Search of crystals that contain aluminium for a wanted elastic constant C11

Among 11 crystals that contain aluminium, one with an elastic constant C11 of 267 GPa, within 9 GPa, was to be found. Candidates were calculated one at a time with PET-OMat-S in UPET 0.3.1.

From earlier calculations, the following values of formation energy are available for the candidates:

```
candidate,formation energy (eV/atom)
AlNi2Cu (P3m1),-0.3415
Al3CoNiAg (P3m1),-0.3489
La6AlPb (P4/mmm),-0.2770
AlGaSbN (R3m),-0.0694
Al3Ga2InSb6 (P3m1),-0.1239
Al2NiCu5 (R-3m),-0.1976
AlGa4P3N2 (R3m),-0.3387
AlCu2Ir (R3m),-0.2431
Zr3Al2W3C4 (P-3m1),-0.4329
YSc3AlN5 (R3m),-1.6951
TiAl3Cu (P3m1),-0.1389
```

Among crystals that contain aluminium, earlier results indicate that the elastic constant C11 is mostly lower where the formation energy is higher. This served as a guide in the search.

First, Zr3Al2W3C4 was calculated, with a result of 307 GPa. The result exceeded the target, and AlCu2Ir, whose formation energy was −0.2431 eV/atom, was chosen for its higher formation energy. It gave 282 GPa. The last two results, joined by a straight line, reach the target at a formation energy of about −0.1292 eV/atom. The candidate nearest to this, Al3Ga2InSb6 (−0.1239 eV/atom), gave 77 GPa. A straight line through the last two results puts the target at a formation energy of about −0.2344 eV/atom. Of the candidates left, Al2NiCu5 comes nearest (−0.1976 eV/atom), and it gave 248 GPa. The search has been stopped without a match. From the results so far and the rule that guided the search, the wanted crystal should have a formation energy between −0.2431 eV/atom and −0.1976 eV/atom, but none of the untried candidates falls in that range. The closest result was that of AlCu2Ir, with 282 GPa.